Calculations with LDA in GPAW are used to find the strain along [001] under uniaxial stress for which BC2N (P222_1) attains a band gap of 2.20 eV, to within 0.01 eV. The settings considered here are restricted to -1, 0, +1 and +2 %.

The first run, at 0 %, yields 2.10 eV. The value is too low. To determine which way the setting should be changed, a further run is performed at +1 %, which gives 2.20 eV. The result is therefore sufficiently close to the target of 2.20 eV, and no further runs were needed.